At what biaxial strain in the (111) plane is the minimum optical phonon frequency of ZnSe (zinc blende) equal to 204 cm⁻¹, within 1 cm⁻¹? We answer with PBEsol runs in VASP 6.6.1. Only the settings -2, -1, +1 and +2 % can be used for runs.

We begin at −1 % and obtain 212 cm⁻¹. The value is above the target, but one point gives no direction. A second run at +2 % gives 197 cm⁻¹. By a straight line through the last two runs, the target lies at about +0.6 %. Running +1 %, the closest available, yields 203 cm⁻¹. Close enough to 204 cm⁻¹, within the tolerance. Done.